## The share of Cl replaced by F at which V2Br3Cl3 (single layer) reaches a target mean nearest-neighbour distance

For V2Br3Cl3 (single layer), we search for the share of Cl replaced by F at which the mean nearest-neighbour distance equals 2.270 Å within 0.010 Å. All runs use WC in SIESTA. The set of possible settings consists of 0, 33.3, 66.7 and 100 % and nothing in between.

A first run at 0 % returns 2.425 Å.

The run at the extreme setting returns a value above the target. This leaves settings on one side only, and the next candidate there is 33.3 %. It yields 2.267 Å.

With this run the target 2.270 Å is met within the tolerance. The search is complete after two runs.

An interpolation between the runs gives about 32.7 % for exactly 2.270 Å.